Task: find which of 11 crystals of space group Cc has a minimum direct gap of 4.3 eV, within 0.1 eV. The minimum direct gap is calculated for one candidate at a time, with LDA in CP2K 2026.2. The crystal structures were relaxed beforehand with PBE.

Known mean atomic mass for all candidates:

```
candidate  mean atomic mass (u)
Si3Ge3N8                   29.6
Al3SbP2                    44.1
Ga2Se3                     75.3
SiO2                       20.0
GaCuSeS                    61.1
SiGeN2O                    28.9
ZrTiN2O                    36.6
Ga2S3                      47.1
Si2GeN4                    26.4
SiGeO4                     27.5
B3SbP2                     36.0
```

The choice follows a trend seen in earlier results. For crystals of space group Cc, those with a higher mean atomic mass mostly have a smaller minimum direct gap. We start with ZrTiN2O. Result: 1.7 eV. Too low, so we look for a lower mean atomic mass. SiO2 has 20.0 u. It gives 6.8 eV. A straight line through the last two results puts the target at a mean atomic mass of about 28.1 u. Of those left, SiGeO4 comes nearest (27.5 u). It gives 4.4 eV. This is the crystal that was looked for. The search ends after three runs.